In this example, the question is which of 12 films that contain barium has an electron affinity of 2.0 eV, within 0.1 eV. We calculate the electron affinity for one candidate at a time, using HSE06@PBE in GPAW 26.7.0. These calculations start from structures that had already been relaxed with PBEsol.

Here is the band gap of every candidate, taken from earlier calculations:

| candidate | crystal structure | film | band gap (eV) |
|---|---|---|---|
| BaZnAsF(100) | P4/nmm | 4.2 Å | 1.7 |
| BaSrSn2S4(010) | – | 12 Å, Sr at the surface | 2.4 |
| BaP2C(10-10) | R-3m | 6.0 Å | 0.5 |
| BaPCl(010) | Cc | 4.7 Å | 2.0 |
| BaNaBi(10-10) | P-62m | 14.8 Å | 0.8 |
| BaSrI2F2(010) | P2_1/m | 6.8 Å | 5.0 |
| Ba2LaTaO6(010) | C2/m | 6.1 Å | 3.7 |
| BaHCl(100) | P4/nmm | 4.3 Å | 5.0 |
| BaCa2As2(100) | Cmc2_1 | 4.6 Å | 1.3 |
| BaSnS2(010) | – | 12 Å, Ba at the surface | 2.4 |
| BaCl2(10-10) | – | 14 Å, Cl at the surface | 6.0 |
| BaCaTe2(110) | – | 10 Å, Ca at the surface | 2.4 |

Since earlier results for films that contain barium show that a larger band gap mostly comes with a smaller electron affinity, the band gap gives us a hint about where to look.

1. First on the list is BaNaBi(10-10), which gives an electron affinity of 2.2 eV.
2. That is too high, so next is a crystal with a larger band gap: BaZnAsF(100), at 1.7 eV. It gives 2.6 eV.
3. Here BaZnAsF(100) breaks the rule of thumb, since its result lies further from the target. This shows that band gap is not everything, so we keep searching. Because the result is too high, we choose BaSrSn2S4(010), whose band gap of 2.4 eV is larger. Its result is 2.0 eV.

This crystal matches the target, which ends the search after three runs.